For BN (P6_3/mmc) we set out to find the strain along [1-100] under uniaxial stress at which its volume per atom reaches 9.39 Å³, within 0.01 Å³, by calculation with GFN1-xTB in tblite. The calculations could only be carried out at 0, +1.2, +2.4 and +3.6 %, so the answer has to be read from these settings.

The search opened with a run at 0 %, which gave 9.19 Å³. Since stretching a crystal usually gives it more volume, and the value found so far was too low, the search shifted to +1.2 %, where the result was 9.27 Å³. The value moved toward the target but did not reach it, so we pushed on to +2.4 % and obtained 9.33 Å³. From a linear estimate based on the last two runs we expected the target at about +3.6 %, so we ran at +3.6 %, the closest setting available, and obtained 9.39 Å³. The result matches the target of 9.39 Å³ within the tolerance, and with four runs made the search was finished.